Log: minimum direct gap of CuCSN (R3m) as a function of strain along [11-20] under uniaxial stress

Goal: a minimum direct gap of 2.774 eV for CuCSN (R3m), within 0.004 eV, by tuning the strain along [11-20] under uniaxial stress. Calculations: r2SCAN in the unnamed code. My runs have to be done at one of -1, 0, +1 and +2 %.

First setting tried: +2 %. Result: 2.741 eV.

My starting point was already at the end of the range, and the result there was too low. That leaves only one direction to go, so the next run was +1 %, which gave 2.774 eV.

Good enough: the result is within tolerance, and I made two runs in total.